The question was at which biaxial strain in the (100) plane the strain normal to the plane of W3MoO12 (I4mm) comes to 0.24 %, within 0.02 %. We answered it with PBEsol calculations in VASP. Runs can be performed at -1.5, -0.75, +0.75 and +1.5 %, and at no other setting.

A first calculation at +0.75 % yielded −0.11 %. So far the result is too low. It is known that a crystal that is stretched in a plane usually gets thinner across it. The search therefore moves to −0.75 %. There the value is 0.11 %. A straight line through the last two runs reaches the target at about −1.64 %. The nearest available setting is −1.5 %, which gave 0.23 %. This lies within the tolerance of the target value. No further runs are needed.

All runs are collected in the following table in chronological order.

| strain (%) | normal strain (%) |
|---|---|
| 0.75 | −0.11 |
| −0.75 | 0.11 |
| −1.5 | 0.23 |